### ZnTe (zinc blende): phonon-limited hole mobility at 300 K against strain along [111] under uniaxial stress

We look for the strain along [111] under uniaxial stress that brings the phonon-limited hole mobility at 300 K of ZnTe (zinc blende) to 192.00 cm²/(V s). A deviation of 4.00 cm²/(V s) is allowed. The method is PBEsol, in Quantum ESPRESSO 7.5. The mobility also draws on other calculations: HSE06 bands from VASP, and GGA electron–phonon couplings from Quantum ESPRESSO. We can run the calculation at 0, +1, +2 and +3 % only.

We begin at 0 % and get 167.15 cm²/(V s).

Run one used an end setting and came out too low. That leaves settings on one side only. Next is +1 %, which gives 193.34 cm²/(V s).

This is within the tolerance. The search ends.

Interpolation between the runs puts exactly 192.00 cm²/(V s) at about +0.95 %.